Computational search for a given electron affinity in films with (010) faces that contain selenium

From a set of 15 films with (010) faces that contain selenium, a crystal with an electron affinity of 3.830 eV, within 0.040 eV, is to be found by successive PBEsol calculations with the unnamed code.

The following table lists the candidates together with their band gap, taken from earlier calculations.

\begin{tabular}{lrrr}
\hline
candidate & crystal structure & film & band gap (eV) \\
\hline
Cd4Se3S(010) & Cm & 10.6 Å & 1.46 \\
Ge2SnTe2Se(010) & Cm & 4.2 Å & 0.50 \\
Hg3SeS2(010) & Cm & 6.3 Å & 0.82 \\
PdSeS(010) & Pca2\_1 & 5.7 Å & 0.84 \\
Ge3SnTe2Se2(010) & Cm & 8.2 Å & 0.58 \\
Cu2SiSe3(010) & Cc & 17.4 Å & 0.27 \\
AgSbSe(010) & Pnma & 6.4 Å & 0.61 \\
ZnHg3Te2Se2(010) & Cm & 6.6 Å & 0.88 \\
NaLiAl2Se4(010) & C222\_1 & 9.6 Å & 1.13 \\
RuPSe(010) & P2\_1/c & 5.9 Å & 0.23 \\
Zn2SeS(010) & Cm & 7.8 Å & 2.18 \\
Mg2CdSe3(010) & Cc & 6.3 Å & 2.27 \\
Sc2GeTe3Se(010) & Imm2 & 11.6 Å & 0.27 \\
Ag2SiSe3(010) & Cmc2\_1 & 10.8 Å & 0.96 \\
Li3AlGa2Se3S3(010) & Cm & 11.0 Å & 1.94 \\
\hline
\end{tabular}

The choice of candidates is guided by earlier results for films with (010) faces that contain selenium, in which those with a larger band gap mostly show a smaller electron affinity. For PdSeS(010), chosen as the starting candidate, the electron affinity is found to be 4.458 eV. As the result is too high, Li3AlGa2Se3S3(010) is calculated next, its band gap of 1.94 eV being larger. It yields 3.779 eV. A smaller band gap is sought next because the value is too low, and Cd4Se3S(010), with a band gap of 1.46 eV, gives 4.362 eV. The wanted crystal could not be located among the candidates examined. It is inferred from the results and the governing rule that its band gap lies between 1.46 eV and 1.94 eV, a range in which no untried candidate is found. Across the three runs performed, the closest value, 3.779 eV, was computed for Li3AlGa2Se3S3(010).